### Reaching a target volume per atom in SiC (zinc blende) by adjusting the biaxial strain in the (110) plane

This section asks what biaxial strain in the (110) plane brings the volume per atom of SiC (zinc blende) to 10.91 Å³. A tolerance of 0.05 Å³ applies, and the calculations use PBEsol in VASP. No settings other than -3, -1.5, 0, +1.5 and +3 % can be run.

The initial run is made at 0 % and gives 10.35 Å³. So far the value is too low. The relevant fact is that stretching a crystal usually gives it more volume. Accordingly, +1.5 % is tried next. Its result is 10.62 Å³. Drawing a straight line through the two latest points places the target near +3.1 %. The run is made at +3 %, the nearest available setting, and gives 10.90 Å³. This lies within the tolerance of the target, and the search ends.